Search over strain along [001] under uniaxial stress for a chosen minimum direct gap of ZnHgS2 (P2)

The question is at which strain along [001] under uniaxial stress the minimum direct gap of ZnHgS2 (P2) reaches 0.51 eV, within 0.01 eV. This is answered by calculations with PBEsol in VASP. It should be kept in mind that calculations are possible at -2.4, -1.2, 0, +1.2 and +2.4 % and at no other settings.

Starting at 0 %, the result is 0.55 eV. Too high a value is obtained. To find the direction, a further run was made at -2.4 %, with a result of 0.58 eV. A straight line through the last two runs reaches the target at about +3.2 %. The nearest available setting is +2.4 %, which gives 0.48 eV. A linear estimate from the last two runs puts the target at about +1.0 %. The closest setting available, +1.2 %, was used and gives 0.51 eV. This falls within the tolerance, so the search is complete after four runs.